# Crystals that contain silicon with a target volume per atom: a computational search

To identify which of 11 crystals that contain silicon has a volume per atom of 12.419 Å³ within 0.200 Å³, we compute the volume per atom of individual candidates sequentially with SevenNet-l3i5 in SevenNet.

The candidates and their known mean atomic mass are listed as follows.

| candidate | mean atomic mass (u) |
|---|---|
| WSiGe (P4/mmm) | 94.85 |
| Ir2SiGe (Pmn2_1) | 121.29 |
| CuAuHg2Si2 (F222) | 119.64 |
| ZrHf2SiO8 (Pm) | 50.36 |
| Si3C (Cm) | 24.07 |
| Bi2SiO5 (Cmc2_1) | 65.75 |
| Ni2SiGe (Pmm2) | 54.53 |
| TiV3Co4Si4 (Pm) | 45.73 |
| CoPt2Si6 (I4/mmm) | 68.62 |
| HfTi2WSi4 (Pm) | 71.30 |
| SiC3 (P3m1) | 16.03 |

As earlier results for crystals that contain silicon show, candidates whose mean atomic mass is higher usually have a volume per atom that is larger as well. The search is steered by this trend. The search starts with ZrHf2SiO8, which gives 11.494 Å³. The value lies below the target. The next candidate, Bi2SiO5, has a higher mean atomic mass of 65.75 u and gives 14.467 Å³. Drawing a straight line through the last two points, the target corresponds to a mean atomic mass near 55.15 u. Of those left, Ni2SiGe is closest at 54.53 u, and its result is 12.458 Å³. Accordingly, this is the crystal in question, and the search ends here.